Question: which of 16 crystals that contain sulfur has a band gap of 3.6 eV, within 0.1 eV? Method: HSE06 in PySCF, one candidate per run. All calculations start from structures that had been relaxed with r2SCAN. Each candidate is listed below with its mean atomic mass, which is already known.

```
candidate     structure  mean atomic mass (u)
CsCu3S2           P-3m1                  64.6
Ga3TlS4            I422                  67.7
SnS                Pnma                  75.4
YAgTeS             Pmm2                  89.1
Cd2HgTe2S          Imm2                 118.8
Cu2S              Pn-3m                  53.1
Ca3ZnS4           Pm-3m                  39.2
BaS           rock salt                  84.7
Cd2Hg2SeS3         P3m1                 100.1
FeS2               Pnnm                  40.0
CdS            wurtzite                  72.2
HgS         zinc blende                 116.3
Ag2S              Pn-3m                  82.6
Hg2SeS            P-4m2                 128.1
CaS           rock salt                  36.1
VCu3S4            P-43m                  46.2
```

The choice is guided by earlier results for crystals that contain sulfur. In these, a higher mean atomic mass mostly comes with a smaller band gap.

The first candidate is Cd2HgTe2S. Its band gap comes out at 0.7 eV.

This is too low. A crystal with a lower mean atomic mass is next: Ca3ZnS4, with 39.2 u. It gives 0.3 eV.

Ca3ZnS4 did not behave as the rule of thumb expects. Its result went further from the target. So the mean atomic mass alone does not decide. To bring the value up, a lower mean atomic mass was needed. CaS, at 36.1 u, was calculated and returned 3.6 eV.

The crystal meets the target. No further candidates are needed.